## VSeS (single layer): mean nearest-neighbour distance as controlled by share of V replaced by Nb

Using PBE in GPAW 26.7.0, the share of V replaced by Nb was adjusted from run to run to bring the mean nearest-neighbour distance of VSeS (single layer) to 2.4252 Å, within 0.0060 Å. The available settings are limited to 0, 25, 50, 75 and 100 %.

Starting at 50 %, the value obtained is 2.4484 Å. This is too high, and a single run does not show which direction to take, so a second run is made at 25 %. It gives 2.4255 Å. The value is accepted, being within the tolerance, and the search ends.